For Ta2NbAsO10 (Amm2), the biaxial strain in the (001) plane is sought that gives a volume per atom of 16.856 Å³, with a tolerance of 0.070 Å³. All runs use PBE in the unnamed code. Only the settings -1.5, 0, +1.5 and +3 % are available for the calculations.

Starting at 0 %, the calculation yields 16.365 Å³. At this stage the result is too low, and stretching a crystal usually gives it more volume. Setting +3 % is therefore run next. It gives 17.044 Å³. Drawing a straight line through the two latest results puts the target near +2.2 %, so the next run is at +1.5 %. It gives 16.702 Å³. Settings +1.5 % and +3 % are neighbours, and the target of 16.856 Å³ lies between their results. Neither result is acceptable. The closest is that for +1.5 %, namely 16.702 Å³, and linear interpolation between the two suggests the target would be met at about +2.2 %.